The aim here is to find the strain along [100] under uniaxial stress at which Al2Ga3InN6 (Cm) attains a transverse strain of 0.466 %, to within 0.050 %. The answer comes from calculations with MACE-MPA-0, run in MACE 0.3.16. Within this study, a crystal can be computed at -2, -1, +1 and +2 % only.

An initial run is made at -1 %, and it gives 0.248 %. It is well established that a crystal that is stretched in one direction usually shrinks across it. As the current result was too low, the setting -2 % was the sensible next choice, and it returned 0.498 %. With this result inside the tolerance, the search is complete after two runs. Interpolation suggests that the precise value of 0.466 % lies at around -1.87 %.